**Tuning the mean nearest-neighbour distance of PtSeS (single layer) through the biaxial strain in its plane**

Which biaxial strain in its plane gives PtSeS (single layer) a mean nearest-neighbour distance of 2.4650 Å? A result within 0.0010 Å counts as a hit. Runs are made with GFN1-xTB in tblite. Only a fixed set of settings is available. These are 0, +1, +2 and +3 %.

A first run at 0 % gives 2.4572 Å.

The last result was too low. The next step follows from the fact that stretching a crystal usually moves its atoms apart. We therefore try +2 %. The run gives 2.4682 Å.

A linear estimate from the last two runs points to about +1.4 %. We take the nearest setting, +1 %. The result is 2.4625 Å.

Here the target of 2.4650 Å lies between two neighbouring settings, +1 % and +2 %. Neither of their results is within the tolerance. Of the two, +1 % comes closest, at 2.4625 Å. Interpolating linearly, the target would be met at about +1.4 %.

The following table summarizes each run from the steps above. Rows appear in the order of the calculations.

| strain (%) | mean nearest-neighbour distance (Å) |
|---|---|
| 0 | 2.4572 |
| 2 | 2.4682 |
| 1 | 2.4625 |